### Selection by formation energy among crystals that contain silver

Among 11 crystals that contain silver, the one with a formation energy of -1.838 eV/atom, within 0.070 eV/atom, is sought. Candidates are calculated one after another with SevenNet-0, using SevenNet 0.13.0. The mean nearest-neighbour distance of each candidate, known from earlier calculations, is listed in the following table.

\begin{tabular}{lrr}
\hline
candidate & structure & mean nearest-neighbour distance (Å) \\
\hline
Ni3Ag3Sn2 & Pmm2 & 2.715 \\
YTlAgAuO4 & P-6m2 & 2.131 \\
Li3AgO3 & P4\_2/mnm & 1.964 \\
LiCuAg & Imma & 2.656 \\
Al4CoAgRu2 & R-3m & 2.491 \\
CoAg2 & CdI2 type & 2.725 \\
Ni4Ag5Sn3 & P3m1 & 2.661 \\
Zr2AgSbO6 & P4/mmm & 2.224 \\
ScAgSn & P-62m & 2.867 \\
Ag2Au2SeS & Amm2 & 2.482 \\
Zn2GaAgS4 & I-42m & 2.356 \\
\hline
\end{tabular}

Earlier results for crystals that contain silver show that a larger mean nearest-neighbour distance mostly goes with a higher formation energy. This tendency guided the choice of candidates.

For the first candidate, Zr2AgSbO6, the formation energy comes out as -2.039 eV/atom.

To raise the result, a candidate with a larger mean nearest-neighbour distance is selected: Ag2Au2SeS (2.482 Å), giving 0.018 eV/atom.

A linear estimate based on the two most recent results suggests a mean nearest-neighbour distance near 2.249 Å. Calculated next is Zn2GaAgS4, the nearest remaining at 2.356 Å, giving -0.650 eV/atom.

Within the set of candidates, the search produced no match. According to the results and the rule governing the search, a mean nearest-neighbour distance between 2.224 Å and 2.356 Å would be required. No untried candidate has a value in this interval. The result closest to it was -2.039 eV/atom, for Zr2AgSbO6.